Among 10 phosphorus-doped crystals, one with a substitution energy of 2.615 eV, within 0.070 eV, is sought. Candidates are calculated one at a time with MACE-MPA-0 in MACE 0.3.16.

For each candidate, the change in volume per atom is known from earlier calculations:

\begin{tabular}{lrrr}
\hline
candidate & crystal structure & defect & change in volume (\%) \\
\hline
GaAlN2 & P-4m2 & P-doped, cell of 32 atoms & 4.53 \\
NbSnS2 & P6\_3/mmc & P-doped, cell of 32 atoms & -0.11 \\
Si2SnC3 & Cm & P-doped, cell of 24 atoms & 0.02 \\
GeO2 & P4\_2/mnm & P-doped, cell of 24 atoms & 9.23 \\
Sn2SeS3 & Imm2 & P-doped, cell of 24 atoms & 0.93 \\
ZrHfCN & R3m & P-doped, cell of 28 atoms & 2.59 \\
Li3SbTe4 & P-43m & P-doped, cell of 32 atoms & -2.39 \\
OsO2 & P4\_2/mnm & P-doped, cell of 24 atoms & 4.92 \\
ZrHf3Nb2N6 & P3m1 & P-doped, cell of 36 atoms & 2.09 \\
Zn2Cd2TeSe3 & Pmm2 & P-doped, cell of 32 atoms & -0.91 \\
\hline
\end{tabular}

Earlier results for phosphorus-doped crystals show that those with a larger change in volume per atom mostly have a higher substitution energy. This guides the choice.

The search starts with P-doped ZrHfCN: 0.948 eV.

Too low. Moving to a larger change in volume per atom, the next candidate is P-doped OsO2 (4.92 %), which yields 2.663 eV.

This crystal is the one looked for, found after two runs.